Calculations with Quantum ESPRESSO 7.5 at the rev-vdW-DF2 level are used to find the pressure at which TiS2 (R-3m) has a Fermi velocity of 3.017 ×10⁵ m/s ± 0.040 ×10⁵ m/s. Runs exist for 0, 1, 2, 3 and 4 GPa only. Other settings are not covered.

Starting value: 2.900 ×10⁵ m/s at 0 GPa.

The search started at an end of the setting range. That run gave a value below the target, so the remaining candidates all lie on one side of it. 2 GPa is next and gives 3.330 ×10⁵ m/s.

From the last two points, a straight line predicts the target at about 0.5 GPa. Running at 1 GPa, the nearest available value, gives 3.119 ×10⁵ m/s.

Result: no setting within the tolerance. Neighbouring settings 0 GPa and 1 GPa give values on either side of 3.017 ×10⁵ m/s. The nearer one is 1 GPa, at 3.119 ×10⁵ m/s. Interpolating linearly, 3.017 ×10⁵ m/s would be reached at about 0.5 GPa.